This entry records a search for the strain along [100] under uniaxial stress at which In2BiSb (P4mm) has a Fermi velocity of 6.53 ×10⁵ m/s, to within 0.01 ×10⁵ m/s. All runs use PBE+D3(BJ) in GPAW 26.7.0. Only the settings 0, +0.75, +1.5 and +2.25 % were available for the calculations.

A first calculation was made at +0.75 %. It gave 6.48 ×10⁵ m/s.

As the value is too low and the direction is not yet known, a second point was calculated at 0 %. The result was 6.53 ×10⁵ m/s.

This result falls within the accepted tolerance around the target of 6.53 ×10⁵ m/s. No further setting was tested.